Task: find the biaxial strain in the (0001) plane at which Mo2TeSe2S (P3m1) has a volume per atom of 20.71 Å³, give or take 0.02 Å³. Each run uses MACE-MPA-0+D3(BJ) in MACE. We can only run the calculations at 0, +0.5, +1 and +1.5 %.

To begin, we take +0.5 %. This yields 20.87 Å³. The current value is too high. It is known that stretching a crystal usually gives it more volume. This points towards 0 %, which gives 20.71 Å³. That is close enough to 20.71 Å³. The search stops after two runs.